**Adjustment of pressure to meet a volume per atom specification for CsLiZnF4 (P4/mmm)**

Target: a volume per atom of 15.1 Å³ for CsLiZnF4 (P4/mmm), within 0.1 Å³. The setting varied is pressure, and the volume per atom is calculated with PBE+D3 using SIESTA 5.4.2. Runs are available only at 0, 2, 4, 6 and 8 GPa.

The first run, at 0 GPa, gives 16.4 Å³. Current result: too high. It is known that pressure lowers the volume per atom. That points to 2 GPa, which gives 15.7 Å³.

From the last two points, a linear estimate places the target at about 3.7 GPa. The run at 4 GPa, the closest setting, returns 15.1 Å³. That is within tolerance of the target, so the search stops here.